**Selection from films with (100) faces by minimum direct gap**

Among 12 films with (100) faces, a minimum direct gap of 4.26 eV (tolerance 0.10 eV) is sought. Each candidate is calculated in turn with r2SCAN using the unnamed code. The mean nearest-neighbour distance of each candidate is known from previous calculations:

| candidate | crystal structure | film | mean nearest-neighbour distance (Å) |
|---|---|---|---|
| Sr2ZrTiO6(100) | I4/m | 11.4 Å | 2.05 |
| HgCdSe2(100) | Pmn2_1 | 11.0 Å | 2.62 |
| AlIn2BN4(100) | I-4 | 11.4 Å | 1.72 |
| CdAg2SiS4(100) | I-42m | 11.0 Å | 2.25 |
| Ag2HgSiTe4(100) | I-42m | 6.3 Å | 2.57 |
| BaZn2P2(100) | I4/mmm | 4.0 Å | 2.47 |
| AlGa4P5(100) | Imm2 | 7.8 Å | 2.33 |
| TiWO5(100) | Pmn2_1 | 5.7 Å | 1.78 |
| Li2GeO3(100) | Cmc2_1 | 9.7 Å | 1.79 |
| CdSn4Se5(100) | I4/m | 9.3 Å | 2.73 |
| HfO2(100) | P2_1/c | 10.0 Å | 2.03 |
| LiSiNO(100) | Pca2_1 | 5.2 Å | 1.68 |

Trend from earlier results, limited to films with (100) faces: larger mean nearest-neighbour distance, mostly smaller minimum direct gap. Candidates are picked accordingly.

The search starts with HgCdSe2(100), which gives 1.27 eV.

To bring the value up, Li2GeO3(100) is taken next, with a smaller mean nearest-neighbour distance of 1.79 Å. It gives 4.54 eV.

The result exceeds the target. Next is a crystal with a larger mean nearest-neighbour distance, HfO2(100) (2.03 Å), which gives 4.23 eV.

This crystal meets the criterion, so no further candidates are checked.